Objective: find the biaxial strain in the (0001) plane at which the density of states near the Fermi level of CuIr (WC type) reaches 1.175 states/eV per atom, within 0.007 states/eV per atom. Method: r2SCAN calculations in GPAW 26.7.0. Runs are available only at the following settings: 0, +0.75, +1.5 and +2.25 %.

A first calculation at +2.25 % returns 1.278 states/eV per atom.

Result of the first run, made at an extreme setting: too high. This leaves settings on one side only. +1.5 % is run next and gives 1.228 states/eV per atom.

The last two runs, joined by a straight line, give an estimate of about +0.71 %. The next run is at +0.75 %, the nearest setting available, and gives 1.178 states/eV per atom.

The target of 1.175 states/eV per atom is met within tolerance, and the search stops here.

The table below lists every run described above, in order of execution.

| strain (%) | DOS within 0.2 eV of the Fermi level (states/eV per atom) |
|---|---|
| 2.25 | 1.278 |
| 1.5 | 1.228 |
| 0.75 | 1.178 |